For Ti3NbCo12 (Cmmm), we vary the biaxial strain in the (010) plane until the volume per atom matches 11.26 Å³ within 0.02 Å³. All runs use PET-OMat-S in UPET 0.3.1. The available settings are limited to -2.25, -1.5, -0.75 and 0 %.

The search begins at 0 %, which gives 11.59 Å³. So far the result is too high. From physics, stretching a crystal usually gives it more volume. This points to -0.75 %, and the run gives 11.48 Å³.

A linear estimate from the last two runs places the target near -2.25 %. We run the closest available setting, -2.25 %, and obtain 11.25 Å³. With 11.25 Å³ at -2.25 %, the target of 11.26 Å³ is met.